For MgO (rock salt), which share of Mg replaced by Cd brings the shear modulus to 68.8 GPa, within 4.0 GPa? We calculate it with PBE+D3, using CP2K 2026.2. The available runs are at 0, 25, 50, 75 and 100 % only.

At 100 % the result is 43.5 GPa.
The first run used a setting at the end of the range. Its result was too low. Only settings on one side remain. The next run uses 50 %. It gives 67.0 GPa.
That lands within the tolerance around the target 68.8 GPa, and we stop.